At what share of Zn replaced by Cd does ZnS (zinc blende) have a volume per atom of 23.0 Å³, to within 0.3 Å³? I find out with calculations in VASP 6.6.1, using PBE. I can only run calculations at the following settings: 0, 25, 50, 75 and 100 %.

I start at 25 % and obtain 21.6 Å³. That is too low, and one run does not show which way to go, so I make a second run at 75 %. It gives 24.5 Å³. From the last two runs, a straight line points to about 49 %. At 50 %, the nearest available setting, the result is 23.0 Å³. With this value inside the tolerance, the search is complete after three runs.